Goal: pick, from 12 crystals of three elements, a crystal with a maximum zone-centre phonon frequency without LO shift of 538.26 cm⁻¹ within 20.00 cm⁻¹. The maximum zone-centre phonon frequency without LO shift comes from PET-OMAD-S runs in UPET, one candidate at a time.

The following table gives the volume per atom of the candidates, taken from earlier calculations.

| candidate | structure | volume per atom (Å³) |
|---|---|---|
| Ru4Si3Pb | R3 | 14.4 |
| BaW2O6 | P-31m | 15.2 |
| ZnCdO2 | P3m1 | 13.9 |
| In2AuP3 | P3m1 | 23.6 |
| Mg2TeS | P-4m2 | 27.5 |
| TiPtSi | half-Heusler | 16.6 |
| ZrVC2 | P4/mmm | 10.8 |
| RbLuTe2 | R-3m | 35.2 |
| CsCaH3 | cubic perovskite | 18.7 |
| ScTaO4 | P2/c | 11.5 |
| Cd2SeS | P3m1 | 26.4 |
| LaPd2As2 | I4/mmm | 19.1 |

For crystals of three elements, earlier results link a larger volume per atom to a lower maximum zone-centre phonon frequency without LO shift in most cases, and the search follows this trend. Starting with Cd2SeS, we obtain 261.11 cm⁻¹. Too low. The next choice is LaPd2As2, with a smaller volume per atom of 19.1 Å³, and it returns 237.67 cm⁻¹. Contrary to the guiding rule, LaPd2As2 lands further from the target. The volume per atom does not decide the outcome alone, and we go on. To raise the value, we pick a crystal with a smaller volume per atom, ZrVC2 at 10.8 Å³. It gives 720.58 cm⁻¹. A linear estimate places the target at about 13.9 Å³ in volume per atom, so we run ZnCdO2, whose volume per atom of 13.9 Å³ is nearest. The result is 531.92 cm⁻¹. That value meets the target, which identifies this crystal and ends the search.